Finding a target mean nearest-neighbour distance among crystals of four elements

Target mean nearest-neighbour distance: 2.6541 Å, within 0.0400 Å. Candidates: 12 crystals of four elements. Calculated one by one, PBEsol, VASP 6.6.1. Known mean atomic mass for each candidate:

```
candidate   structure  mean atomic mass (u)
AlInB4N6         P3m1                 22.42
W3MoSi7Ge          Cm                 76.39
Ni2AgPdSi4         Pm                 55.50
Ta2Ru2CN3        C2/m                 77.26
Cs2VPbCl6       Fm-3m                 73.67
ZrHfNbSe6        P3m1                 92.94
GeSnPb2Se4     P4/mmm                115.20
MnNiSeS        Pmc2_1                 56.17
HfSi4GeSb8        I-4                 95.54
Ca2NbSnO6        I4/m                 38.78
Ca2HgC3N6        C2/m                 33.40
NaLa2FeO6         R-3                 45.26
```

Among crystals of four elements, earlier results link a higher mean atomic mass to a larger mean nearest-neighbour distance in most cases. The choice follows this. Started with Ta2Ru2CN3. Got 2.0599 Å. Too low a result points to a higher mean atomic mass, and GeSnPb2Se4, at 115.20 u, is calculated next, yielding 2.9780 Å. Linear estimate for mean atomic mass: 101.82 u. HfSi4GeSb8 is closest among those left, with 95.54 u. Value 2.6336 Å. This crystal is the one we wanted. Search done after three runs.